## Matching a specified formation energy among crystals that contain barium

Target: formation energy of -1.515 eV/atom, tolerance 0.080 eV/atom. Candidates: 14 crystals that contain barium. Method: PBEsol. Program: GPAW 26.7.0. Calculations are made one candidate at a time. Earlier calculations give the following values of volume per atom for the candidates.

```
candidate          structure  volume per atom (Å³)
BaNb2PbO6             P4/mmm                  13.3
Ba2ZnWO6               Fm-3m                  13.3
Ba4Te3Se               Pm-3m                  40.5
Ba3Fe2TeO5            P4/mmm                  17.5
BaSr2Hf3O9             P-3m1                  14.1
Ba2ScNbO6             P4/mmm                  13.8
BaSrScTaO6             F-43m                  13.5
BaTaO3      cubic perovskite                  13.6
BaW2O6                 P-31m                  15.3
BaPtP                  P2_13                  23.1
BaSrZr2O6             P4/mmm                  14.3
BaSrZrHfO6             F-43m                  14.3
BaY2MnO5                Immm                  13.7
BaSrZrTiO6             F-43m                  13.2
```

Selection rule, valid for crystals that contain barium: a larger volume per atom mostly indicates a higher formation energy, according to earlier results.

For BaSrZrTiO6, the first crystal calculated, the formation energy comes out as -3.282 eV/atom. Below target. Selecting a larger volume per atom: BaPtP, volume per atom 23.1 Å³, result -1.110 eV/atom. The value is too high. Ba3Fe2TeO5, with its smaller volume per atom of 17.5 Å³, is calculated next and yields -1.915 eV/atom. Search terminated without result. From the results so far and the search rule, the sought crystal should have a volume per atom between 17.5 Å³ and 23.1 Å³. None of the untried candidates falls in this interval. Closest value obtained: -1.915 eV/atom, for Ba3Fe2TeO5.